Search among crystals that contain sulfur for a set minimum direct gap

The aim is to find, among 11 crystals that contain sulfur, one with a minimum direct gap of 0.63 eV to within 0.03 eV. Each candidate is calculated in turn with WC in GPAW. Structures used here come from earlier relaxations with PBEsol. The table below lists the mean atomic mass of each candidate, which is already known:

| candidate | mean atomic mass (u) |
|---|---|
| Zn2Sn2SeS3 (P3m1) | 67.92 |
| LiIn2AgS4 (I-4) | 59.09 |
| BeHgS2 (P-4m2) | 68.43 |
| Be2HgS3 (P3m1) | 52.47 |
| MgHgS2 (P-4m2) | 72.25 |
| Cd4HgS5 (Imm2) | 81.05 |
| FeS2 (Pnnm) | 39.99 |
| CdZnS2 (P-4m2) | 60.48 |
| Mg3Te2S (P-3m1) | 60.03 |
| KInS2 (R-3m) | 54.51 |
| Mg2Zn2SeS3 (P3m1) | 44.32 |

In earlier results for crystals that contain sulfur, the mean atomic mass and the minimum direct gap mostly moved in opposite directions, with a higher mean atomic mass matching a smaller minimum direct gap. This informs which candidate comes next.

1. We begin with BeHgS2, which gives 1.08 eV.
2. Since the value is above the target, we turn to Cd4HgS5, with a higher mean atomic mass of 81.05 u. It returns 0.62 eV.

Cd4HgS5 meets the target with 0.62 eV, after two runs.